The mean nearest-neighbour distance of CoMo2 (fluorite) as a function of pressure

At what pressure would the mean nearest-neighbour distance of CoMo2 (fluorite) reach 2.435 Å, within 0.001 Å? Calculations with PET-OMAD-S in UPET were used to find out. Only a fixed set of settings was available for the simulations: 0, 1.5, 3 and 6 GPa.

The initial run was made at 0 GPa and gave 2.459 Å. The value so far was too high. Since pressure usually brings the atoms closer together, the next run used 3 GPa, which gave 2.447 Å. A linear estimate from the last two runs put the target near 6.0 GPa, so the run was made at 6 GPa, the closest setting available. It gave 2.435 Å. This result fell within the tolerance, so no further runs were needed. In all, the search took three runs.